Finding the pressure that gives LaNi3Pb2 (P6/mmm) the wanted mean nearest-neighbour distance

At what pressure does LaNi3Pb2 (P6/mmm) reach a mean nearest-neighbour distance of 2.7470 Å, within 0.0020 Å? To find out, I run calculations with PBE in VASP. For reference, the settings that can be run are 0, 1.5, 3 and 4.5 GPa. Values in between cannot be computed directly.

The run at 0 GPa comes out at 2.7798 Å. The value so far is too high. Since pressure usually brings the atoms closer together, the next run moves to 1.5 GPa, which gives 2.7655 Å. A linear estimate from the last two points puts the target near 3.4 GPa. I run at 3 GPa, the closest setting, and get 2.7524 Å. The direction was right, the step too short. At 4.5 GPa the value is 2.7402 Å. The available settings do not allow a result within the tolerance of the target. The two neighbours 3 GPa and 4.5 GPa bracket the target of 2.7470 Å, but both miss it. The better of them is 3 GPa, with 2.7524 Å. Drawing a straight line between their results, the target is reached at about 3.7 GPa.